The mean nearest-neighbour distance of crystals of three elements: locating a chosen value

One at a time, 10 crystals of three elements are calculated with PBE+D3 in VASP until one shows a mean nearest-neighbour distance of 2.391 Å, within 0.020 Å.

For every candidate the mean atomic mass is already known, as listed below.

```
candidate          mean atomic mass (u)
Al6PN5 (P3m1)                     21.91
Cd2SeS (P4/mmm)                   83.96
In4Se3S (P3m1)                    91.03
Al2SeS (R3m)                      41.25
Sb2TeSe2 (R3m)                   105.81
Al2AsP (R3m)                      39.96
Ga2SeS (R3m)                      62.62
Zn2AgAu (Heusler)                108.90
In2SeS (R3m)                      85.17
BiSbTe3 (P2/m)                   142.71
```

For crystals of three elements, earlier results indicate that the mean nearest-neighbour distance is mostly larger where the mean atomic mass is higher. The search uses this as a guide.

To begin with, Al6PN5 is calculated and yields 1.933 Å. Since the result is too low, the next candidate has a higher mean atomic mass. This is Cd2SeS, at 83.96 u, and it gives 2.785 Å. By a linear estimate from the last two results, the target corresponds to a mean atomic mass of about 55.27 u. The closest remaining candidate, Ga2SeS at 62.62 u, gives 2.414 Å. With the result above the target, Al2SeS is chosen for its lower mean atomic mass of 41.25 u. It gives 2.389 Å. The crystal thus meets the target within the tolerance, and the search ended.